## Finding the share of Si replaced by Al that gives RuWSi (P-62m) a wanted density

We look for the share of Si replaced by Al that brings the density of RuWSi (P-62m) to 11.836 g/cm³, allowing a deviation of 0.040 g/cm³. The runs are PET-OMat-S calculations carried out in UPET. Here the available settings are 0, 33.3, 66.7 and 100 %, and results exist for no others.

We begin at 100 % and obtain 11.557 g/cm³. We started at one end of the available settings, and the value there is too low. Only the settings on the opposite side can help, so the next run uses 66.7 % and yields 11.753 g/cm³. The direction was right, but the step was too small. Going on to 0 % yields 12.242 g/cm³. The target now lies between the results at 0 % and 66.7 %, so the next run is at 33.3 %, between the two. It gives 11.978 g/cm³. The search therefore stops without success. The results for 33.3 % and 66.7 %, two neighbouring settings, enclose 11.836 g/cm³, but neither is within the tolerance. We report 66.7 % as the closest, with 11.753 g/cm³, and note that a straight line between the two results reaches the target at about 54 %.

The following table gathers the runs from the steps above, kept in the sequence in which they were made.

| share replaced (%) | density (g/cm³) |
|---|---|
| 100 | 11.557 |
| 66.7 | 11.753 |
| 0 | 12.242 |
| 33.3 | 11.978 |